# Adjustment of the density of WSe2 (P6_3/mmc) by variation of biaxial strain in the (0001) plane

For WSe2 (P6_3/mmc), the biaxial strain in the (0001) plane was sought at which the density equals 9.335 g/cm³ to within 0.050 g/cm³, using GPAW 26.7.0 with PBE+D3(BJ). Only the settings -3, -1.5, 0, +1.5 and +3 % can be used for the runs.

The first setting tested was 0 %, giving 9.553 g/cm³. As the result is too high and stretching a crystal usually lowers its density, the search was moved accordingly. With +3 %, 9.106 g/cm³ was obtained. Joining the last two results by a straight line puts the target at roughly +1.5 %. At +1.5 %, the nearest available setting, the result was 9.326 g/cm³. With this result inside the tolerance, the search was concluded after three runs.